The minimum direct gap of ZnGeP2 (chalcopyrite) as a function of biaxial strain in the plane normal to [001]

At which biaxial strain in the plane normal to [001] does the minimum direct gap of ZnGeP2 (chalcopyrite) come to 1.41 eV, within 0.01 eV? We answer this with calculations using PBEsol in the unnamed code. Calculations were possible only at -3, -2.25, -1.5, -0.75 and 0 %.

The first run, at -1.5 %, gives 1.36 eV.

The value is below the target. With only one run we cannot tell which direction helps, so we try -3 % as well, which gives 1.40 eV.

With this result inside the tolerance, we can stop the search.